# A survey of crystals of space group P4/mmm for a chosen elastic constant C33

Which of 8 crystals of space group P4/mmm has an elastic constant C33 of 128.2 GPa, within 20.0 GPa? The elastic constant C33 is determined for one candidate at a time with CP2K using rev-vdW-DF2. For each of the candidates, the mean nearest-neighbour distance has already been calculated in earlier work, and these values are collected in the table below.

```
candidate,mean nearest-neighbour distance (Å)
TiAlC2,2.1504
Ag3Au,2.8959
ZrTiC2,2.2636
Pb2TeSe,3.2178
TiNbCN,2.1862
Cd2TeSe,2.9636
CaYAsS,2.8752
HfNbCN,2.2387
```

Earlier results for crystals of space group P4/mmm show that those with a larger mean nearest-neighbour distance mostly have a lower elastic constant C33, and this trend guided the choice of candidates. The search starts with Cd2TeSe, for which the calculation gives 100.9 GPa. The value lies below the target, which points to a candidate whose mean nearest-neighbour distance is smaller. For Ag3Au, with 2.8959 Å, the result is 136.6 GPa. As this result meets the target within the tolerance, this crystal is the one being looked for, and the search was complete after two runs.